# On the pressure required for a chosen density in BaZrO3 (cubic perovskite)

We determine the pressure at which the density of BaZrO3 (cubic perovskite) reaches 6.47 g/cm³ to within 0.05 g/cm³, using PBE calculations in the unnamed code. The settings considered here are limited to -2, -1, 0, 3, 7, 15, 30, 50, 75 and 100 GPa.

The first calculation, at 15 GPa, gives 6.61 g/cm³.

The present value is too high. Because pressure raises the density, the appropriate next setting is −1 GPa, and this yields 6.04 g/cm³.

The results at −1 GPa and 15 GPa bracket the target. A run at 3 GPa, lying between the two, returns 6.20 g/cm³.

A linear estimate based on the last two runs places the target near 9.7 GPa. The closest setting available is 7 GPa, which yields 6.34 g/cm³.

Neither of the neighbouring settings 7 GPa and 15 GPa reproduces 6.47 g/cm³ within the tolerance, although their results lie on either side of it. The closest value, 6.34 g/cm³, is that of 7 GPa. A linear estimate between the two places the target at about 10.9 GPa.